## Candidates from crystals that contain vanadium with a target minimum direct gap

One candidate at a time, the minimum direct gap of 10 crystals that contain vanadium is calculated with G0W0@PBE in VASP until one comes to 2.50 eV, within 0.10 eV. Structure relaxation was done separately, with r2SCAN, before these calculations.

The table below lists the mean atomic mass already known for each candidate.

<table>
<tr><th>candidate</th><th>structure</th><th>mean atomic mass (u)</th></tr>
<tr><td>VIrSi</td><td>half-Heusler</td><td>90.42</td></tr>
<tr><td>V2Cd2O7</td><td>C2/m</td><td>39.88</td></tr>
<tr><td>VFeBi</td><td>half-Heusler</td><td>105.26</td></tr>
<tr><td>LiLaV2O7</td><td>I-4m2</td><td>32.70</td></tr>
<tr><td>V2Zn2O7</td><td>C2/m</td><td>31.33</td></tr>
<tr><td>VTl3Se4</td><td>I-43m</td><td>122.50</td></tr>
<tr><td>V2MoO8</td><td>Cmm2</td><td>29.62</td></tr>
<tr><td>YVNi2Sn2</td><td>R3m</td><td>82.44</td></tr>
<tr><td>TaVO5</td><td>Pm</td><td>44.56</td></tr>
<tr><td>Na3VSe4</td><td>I-43m</td><td>54.47</td></tr>
</table>

Earlier results for crystals that contain vanadium show that those with a higher mean atomic mass mostly have a smaller minimum direct gap. This guides the choice.

For VFeBi, the first candidate, the minimum direct gap comes out as 0.93 eV.

This is too low, so the next candidate has a lower mean atomic mass: Na3VSe4, with 54.47 u. It gives 1.84 eV.

To bring the value up, LiLaV2O7 is taken next, with a lower mean atomic mass of 32.70 u. It gives 1.91 eV.

Too low. The next choice is V2MoO8, whose mean atomic mass is lower at 29.62 u. It yields 2.55 eV.

The target value 2.50 eV is met by this crystal, and the search stops.